## Crystals that contain iodine: selection by effective hole mass

This report covers a search among 10 crystals that contain iodine for an effective hole mass of 0.47 mₑ within 0.04 mₑ. Each candidate is calculated separately with PBE in VASP 6.6.1. Table of band gaps for all candidates, taken from earlier calculations:

<table>
<tr><th>candidate</th><th>band gap (eV)</th></tr>
<tr><td>KAs4IO6 (P6/mmm)</td><td>2.3</td></tr>
<tr><td>CsMnI3 (P6_3/mmc)</td><td>1.8</td></tr>
<tr><td>CuI (zinc blende)</td><td>1.1</td></tr>
<tr><td>Li4AgI5 (I4/mmm)</td><td>1.5</td></tr>
<tr><td>CsGeI2Br (Pmmm)</td><td>1.6</td></tr>
<tr><td>Ca4AsPI2 (C2/m)</td><td>1.6</td></tr>
<tr><td>Mg4Cd2P2ICl5 (I4/mmm)</td><td>0.3</td></tr>
<tr><td>RbKIBr (P4/mmm)</td><td>4.0</td></tr>
<tr><td>CuAuHgI4 (P222)</td><td>0.4</td></tr>
<tr><td>NaAg3I4 (P-43m)</td><td>1.8</td></tr>
</table>

Earlier results for crystals that contain iodine show that those with a larger band gap mostly have a larger effective hole mass. This guides the choice of candidates.

The search begins with CuAuHgI4, for which the result is 0.38 mₑ. Since the result is below target, CuI is chosen for its larger band gap of 1.1 eV. It gives 0.41 mₑ. A straight line through the last two results puts the target at a band gap of about 2.5 eV. Of the remaining candidates, KAs4IO6 (2.3 eV) is nearest. It gives 1.09 mₑ. A straight line through the two latest points meets the target near a band gap of 1.2 eV, so Li4AgI5 (1.5 eV) is chosen. Result: 0.45 mₑ. This is the crystal that was looked for, and the search ends.